From 9 crystals of space group R3m that contain nitrogen, a crystal with an estimated Vickers hardness of 3.6 GPa, within 0.1 GPa, was sought. Each candidate was calculated individually with MACE-MPA-0 in MACE.

Previously calculated values of the mean nearest-neighbour distance for the candidates are summarised below.

```
candidate    mean nearest-neighbour distance (Å)
Ga2In3AsN4                                2.1393
Al5P4N                                    2.2350
Al5As2P2N                                 2.2579
Ga8As4P3N                                 2.2938
Ga3In2N5                                  2.0094
In8As4P3N                                 2.4952
In5As2P2N                                 2.4786
Ga5As2P2N                                 2.2836
Al2Ga3As2N3                               2.0838
```

Earlier results for crystals of space group R3m that contain nitrogen showed that those with a larger mean nearest-neighbour distance mostly had a lower estimated Vickers hardness. This guided the choice of candidates. Starting with Ga8As4P3N, we obtained 5.5 GPa. Since the value exceeded the target, the next candidate had a larger mean nearest-neighbour distance. This was In5As2P2N (2.4786 Å), which gave 3.6 GPa. The target was reached with In5As2P2N, which gave 3.6 GPa after two runs in total.